**Matching a specified maximum atomic spin moment among crystals of space group I-4m2**

Target: maximum atomic spin moment of 3.463 μB, tolerance 0.100 μB. Candidates: 11 crystals of space group I-4m2. Method: PBEsol. Program: GPAW 26.7.0. Calculations are made one candidate at a time.

For each candidate, the density of states near the Fermi level from earlier calculations is as follows.

| candidate | DOS within 0.2 eV of the Fermi level (states/eV per atom) |
|---|---|
| SrMnCuAs2 | 0.412 |
| MnCoCu2O4 | 0.421 |
| CaCoNiSb2 | 0.814 |
| CoNi2Ru3Si3 | 1.086 |
| CoNi2Pd | 1.230 |
| SrMnAuAs2 | 0.270 |
| RbMnTe2 | 0.399 |
| LiMnAgS2 | 0.320 |
| SrMnAgAs2 | 0.285 |
| BaNbMnBi2 | 0.546 |
| SrFePdGe2 | 0.762 |

The choice is guided by earlier results for crystals of space group I-4m2: in these, the maximum atomic spin moment is mostly smaller where the density of states near the Fermi level is higher.

The search begins with BaNbMnBi2, which gives 3.084 μB. The value is too low. MnCoCu2O4, with its lower density of states near the Fermi level of 0.421 states/eV per atom, is calculated next and yields 3.494 μB. The result agrees with the target of 3.463 μB within the tolerance. This crystal is therefore the one sought, found after two runs.